**Screening sheets that contain tin for minimum direct gap**

Exercise: which of 11 sheets that contain tin has a minimum direct gap of 0.88 eV, within 0.05 eV? The minimum direct gap is calculated one candidate at a time with r2SCAN in GPAW.

From earlier calculations, the candidates have the following mean nearest-neighbour distance:

```
candidate     mean nearest-neighbour distance (Å)
Pt2SnTe3SeS2                                2.527
GeSn2Se3S3                                  2.521
SnO2                                        2.086
ZrSn2Se3S3                                  2.591
Pt2SnTe6                                    2.714
Pt2SnSe6                                    2.532
SnPbTeSe                                    2.834
Pt2SnS6                                     2.408
GeSnBi4Se8                                  2.825
PtSn3S8                                     2.473
PtSnSe3S                                    2.498
```

For sheets that contain tin, earlier results indicate that the minimum direct gap is mostly smaller where the mean nearest-neighbour distance is larger. The choice of candidates follows this trend.

The first candidate is Pt2SnS6. Its minimum direct gap comes out as 2.11 eV. The value exceeds the target, so the choice moves to a larger mean nearest-neighbour distance. Pt2SnTe6 (2.714 Å) gives 0.91 eV. The result meets the target of 0.88 eV, so this is the crystal that was looked for.